### Screening crystals of space group I-42m by band gap

Which of 16 crystals of space group I-42m has a band gap of 3.2 eV, within 0.2 eV? The band gap is calculated with LAK in VASP 6.6.1, one candidate at a time. The geometries used here were relaxed with r2SCAN in an earlier step.

The mean atomic mass is already known for every candidate:

\begin{tabular}{lr}
\hline
candidate & mean atomic mass (u) \\
\hline
KScNb2O6 & 36.6 \\
In4GeBi2Te & 134.7 \\
TaW14Mo & 178.2 \\
K3AsS4 & 40.1 \\
Cu2HgSnS4 & 71.8 \\
Al2SnPbO6 & 47.6 \\
TlAgHg2Te4 & 153.0 \\
Na3AsS4 & 34.0 \\
CdCu2SnSe4 & 84.3 \\
LaAl2BiO6 & 49.8 \\
GaAg2BiS4 & 77.8 \\
BaZrAl2O6 & 37.9 \\
Zn2AgBO4 & 39.2 \\
CdAu2SnTe4 & 141.9 \\
BaHfAl2O6 & 46.6 \\
KLaZr2O6 & 45.6 \\
\hline
\end{tabular}

The choice draws on earlier results for crystals of space group I-42m: there, a higher mean atomic mass usually comes with a smaller band gap. The first candidate is BaZrAl2O6, with a band gap of 3.5 eV. Above the target. Next is BaHfAl2O6, whose mean atomic mass is higher at 46.6 u, giving 4.0 eV. Against the rule of thumb, BaHfAl2O6 lands further from the target. The mean atomic mass alone does not decide the outcome, and the search continues. A higher mean atomic mass should lower the result, so GaAg2BiS4 (77.8 u) follows and gives 1.0 eV. Linear estimate: a mean atomic mass of about 54.9 u. Nearest remaining candidate: LaAl2BiO6, at 49.8 u, giving 3.3 eV. This crystal fits the target, and no further candidates are needed.